### Matching a target bulk modulus within a set of crystals of space group P4/nmm

The question is which of 15 crystals of space group P4/nmm has a bulk modulus of 228.17 GPa, within 10.00 GPa. The bulk modulus is calculated for one candidate at a time with PBEsol in the unnamed plane-wave code. The table below lists the mean nearest-neighbour distance of each candidate, as known from earlier calculations.

```
candidate   mean nearest-neighbour distance (Å)
YMnGa                                    2.6631
TaSN                                     2.2631
TaAlN                                    2.2976
ThAs2                                    2.9304
SiSnS                                    2.6301
HfTaC2                                   2.2175
LaAgSb2                                  3.0042
ThBi2                                    3.2403
Cu2AuPdSn2                               2.6427
TaRuN                                    2.1127
ThSb2                                    3.1538
NaAgTe                                   2.9783
YMnAl                                    2.6674
LaPbO                                    2.6449
ZrAg                                     2.8779
```

Among crystals of space group P4/nmm, the earlier results show a trend: a larger mean nearest-neighbour distance mostly comes with a lower bulk modulus. This tells us where to look.

I started with ThAs2, whose bulk modulus comes out as 100.52 GPa. Since the result is too low, I moved to a crystal with a smaller mean nearest-neighbour distance, namely TaSN (2.2631 Å), which gives 223.26 GPa. This crystal matches the target within tolerance, which ends the search.